### Finding a crystal with a target band gap among crystals that contain bismuth

We search 11 crystals that contain bismuth for a band gap of 1.03 eV, allowing 0.07 eV. The band gap of each candidate is computed separately with TPSS in VASP. The crystal structures had been relaxed with PBE before these calculations.

The known mean atomic mass of all candidates is listed in the following table.

```
candidate           mean atomic mass (u)
NaBiSe2 (Fd-3m)                     97.5
Na4Bi3SbSe8 (R-3m)                  92.0
NbBiO4 (Cmmm)                       61.0
CuBiSe2 (R3m)                      107.6
Na4BiSb3Se8 (R-3m)                  81.1
VAlBi (P3_112)                      95.6
AlFeBi2O6 (Fm-3m)                   59.7
NaZrTiBiO6 (Cm)                     46.7
Au3Bi2PS6 (P-3m1)                  102.7
Sr2VBiO6 (I4/m)                     53.1
TaSi2BiO8 (I-4m2)                   47.8
```

Among crystals that contain bismuth, a higher mean atomic mass has mostly gone with a smaller band gap in earlier results, and the search uses this as a guide.

The first result, for NaZrTiBiO6, is 3.20 eV.

Too high. The next choice is VAlBi, whose mean atomic mass of 95.6 u is higher, and its result is 0.00 eV.

A straight line through the last two results puts the target at a mean atomic mass of about 79.9 u. Of the remaining candidates, Na4BiSb3Se8 comes nearest (81.1 u), and it gives 1.03 eV.

This crystal falls within the tolerance and is therefore the match. The search took three runs.